The search covers 10 crystals of space group I-42m. Sought: a lattice parameter a of 5.982 Å within 0.010 Å, calculated with WC in GPAW, one candidate per run. The mean atomic mass is already known for each candidate:

```
candidate   mean atomic mass (u)
In2CdSiAs4                  83.7
Ga2CdSiAs4                  72.5
CdCu2GeSe4                  78.5
Cu2AgPSe4                   72.7
In4As3P                     89.4
AgAu2PSe4                  106.1
Ga4As3P                     66.8
Al4As3P                     45.5
CdCu2SiSe4                  72.9
Li2AgPSe4                   58.6
```

Guide for the search: in crystals of space group I-42m, earlier results pair a higher mean atomic mass mostly with a larger lattice parameter a. For Ga2CdSiAs4, calculated first, the result is 5.777 Å. Since the value is below the target, In4As3P follows, with its higher mean atomic mass of 89.4 u. It gives 6.026 Å. From a linear estimate the target lies at a mean atomic mass of about 86.4 u. In2CdSiAs4, with 83.7 u, comes nearest of those left and gives 5.979 Å. That matches the target within tolerance. The search ends with this crystal.